The aim of this search is to find the pressure at which the band gap of NaLaTi2O6 (Pmm2) reaches 1.99 eV, within 0.01 eV. Each setting is checked by a calculation with LDA in Quantum ESPRESSO 7.5. No runs can be made between the listed settings, which are 0, 2.5, 5, 7.5 and 10 GPa.

The initial run is made at 10 GPa and returns 2.07 eV.

With the starting setting at the edge of what is available and its result above the target, the search can only proceed in one direction. It moves to 5 GPa, where the calculation returns 2.02 eV.

The linear estimate from the last two runs is about 2.0 GPa. Taking the nearest available setting, 2.5 GPa, the calculation gives 1.99 eV.

Since the result falls inside the tolerance, the search is complete after three runs.